**Matching a target volume per atom within crystals that contain boron**

Using r2SCAN in VASP, the volume per atom was computed candidate by candidate to find, among 11 crystals that contain boron, one at 8.339 Å³ within 0.600 Å³. The mean atomic mass, already known for every candidate, is listed in the following table.

| candidate | structure | mean atomic mass (u) |
|---|---|---|
| RuB2 | Pmmn | 41 |
| AlIn2BAs4 | Pmm2 | 71 |
| Co2MoB4 | Immm | 37 |
| LaB2ClO4 | P-1 | 32 |
| YRu3B2 | P6/mmm | 69 |
| B6Sb2P3N | P3m1 | 35 |
| AlBPN | R3m | 21 |
| MoB2 | R-3m | 39 |
| Sc4InBAs6 | P3m1 | 63 |
| GaB2N3 | Imm2 | 22 |
| In5BN6 | R3 | 56 |

Candidates were chosen according to earlier findings for crystals that contain boron, in which a higher mean atomic mass mostly accompanied a larger volume per atom.

1. First, 13.446 Å³ was obtained for In5BN6.
2. To lower the result, we selected MoB2, whose mean atomic mass of 39 u was lower, and obtained 9.142 Å³.
3. As the result was too high, Co2MoB4 followed, with a lower mean atomic mass of 37 u. It gave 8.118 Å³.

This value fell within the tolerance, so the crystal was accepted and the search was concluded.